We want to find the biaxial strain in the (0001) plane at which SrZn2Sb2 (P-3m1) has a volume per atom of 26.3 Å³, give or take 0.1 Å³. To find it, we run PET-OMAD-S in UPET 0.3.1. The set of possible runs is limited to 0, +1.5, +3 and +4.5 %.

We start at +4.5 % and get 27.6 Å³.

The value so far is too high. We know that stretching a crystal usually gives it more volume, so the next setting should lie on the side that corrects this. That points to +3 %, which gives 27.2 Å³.

A linear estimate from the last two points puts the target near -0.4 %. So we go to 0 %, the closest available setting, and get 26.3 Å³.

At 0 %, with 26.3 Å³, we're within the tolerance, and we can stop after three runs.